The task is to find a strain along [010] under uniaxial stress for NaAuO2 (Cmcm). At that strain along [010] under uniaxial stress, the mean nearest-neighbour distance should be 2.128 Å, within 0.001 Å. Calculations with AM05 in SIESTA 5.4.2 answer this. The settings at which a calculation may be performed are restricted to 0, +1, +2 and +3 %.

Start at 0 %. The result is 2.116 Å.

So far the result was too low. It is known that stretching a crystal usually moves its atoms apart. That pointed to +1 % as the next setting. The run gave 2.121 Å.

Draw a straight line through the last two results. It meets the target near +2.4 %. The closest setting is +2 %, which gives 2.128 Å.

This result is within the tolerance. In total the search used three runs.